## Finding the pressure that gives CuAu (P4/mmm) the right volume per atom

The aim here is to find the pressure at which the volume per atom of CuAu (P4/mmm) reaches 13.945 Å³, within 0.040 Å³. Calculations with r2SCAN in VASP provide the answer. Because runs can only be performed at 0, 3, 6, 9 and 12 GPa, the question comes down to choosing among these settings.

Starting at 0 GPa, the calculation returns 14.556 Å³.

It is known that pressure lowers the volume per atom. Since the value found so far is too high, the search shifts accordingly to 6 GPa, where the result is 14.060 Å³.

The direction was right and the distance too short. Going on to 9 GPa gives 13.850 Å³.

In the end no setting hits the mark. The neighbouring settings 6 GPa and 9 GPa give results that bracket the target of 13.945 Å³, yet neither falls within the tolerance. The closer of the two is 9 GPa, at 13.850 Å³, and a straight line between the two results would reach the target at roughly 7.6 GPa.